At what pressure does PdPtSi2 (Pmn2_1) have a lattice parameter a of 3.4738 Å, within 0.0040 Å? PBE runs in VASP 6.6.1 are used to find out. The available settings are 0, 3, 6 and 12 GPa, and nothing in between can be run.

Run one: 0 GPa, giving 3.5599 Å. So far the result is too high, and pressure usually shortens the lattice parameters. That points to 3 GPa, which gives 3.5352 Å. From the last two runs, a linear estimate gives roughly 10.5 GPa. 12 GPa is the nearest setting on offer, and it yields 3.4721 Å. Here the search ends, since the result is within the tolerance.